It is to be found which of 13 crystals of space group Cc reaches a band gap of 1.6 eV to within 0.2 eV. For this, HSE06@PBE calculations in GPAW are run on one candidate at a time. All calculations were performed on structures previously relaxed with PBE.

Each candidate is listed below with its mean atomic mass, which was known beforehand.

\begin{tabular}{lr}
\hline
candidate & mean atomic mass (u) \\
\hline
SnO2 & 50.24 \\
AgHgAsS3 & 79.93 \\
Au2SiS3 & 86.37 \\
Zn2CdSe3 & 80.01 \\
GeO2 & 34.88 \\
BiSbSe3 & 113.53 \\
AsPO5 & 26.56 \\
Cs3La3Si2Cl4 & 84.45 \\
SiO2 & 20.03 \\
Al2GaP3 & 36.10 \\
HfCO4 & 42.42 \\
SiCO4 & 17.35 \\
Al3AsP2 & 36.30 \\
\hline
\end{tabular}

Earlier results for crystals of space group Cc show that those with a higher mean atomic mass mostly have a smaller band gap. This trend is used to guide the choice of candidates.

A first calculation was made for Cs3La3Si2Cl4, giving 1.3 eV. Since the result was too low, Zn2CdSe3 was chosen next for its lower mean atomic mass of 80.01 u. A value of 1.7 eV was obtained. The target of 1.6 eV is met by Zn2CdSe3, with 1.7 eV, after two runs in all.